### Which biaxial strain in its plane gives NbSn2BiO6 (single layer) the band gap we want

Here's the question. At what biaxial strain in its plane does the band gap of NbSn2BiO6 (single layer) reach 2.641 eV, within 0.010 eV? We answer it with PBEsol calculations in SIESTA. We didn't relax the structures in this step. They'd been relaxed with r2SCAN before. We can't pick any setting we like. We can run at 0, +0.8, +1.6 and +3.2 %, and only there.

Start with 0 %. It comes out at 2.704 eV. The first run used the extreme setting. Its value came out too high. That leaves one direction. We try +1.6 % and get 2.610 eV. Put a straight line through those two points. The target sits at roughly +1.07 %. We run +0.8 %, the nearest setting, and get 2.661 eV. Look at +0.8 % and +1.6 %. They are next to each other, and 2.641 eV lies between their results. But neither is within the tolerance. +0.8 % is closer, with 2.661 eV. If we join the two results with a straight line, we reach 2.641 eV at roughly +1.11 %.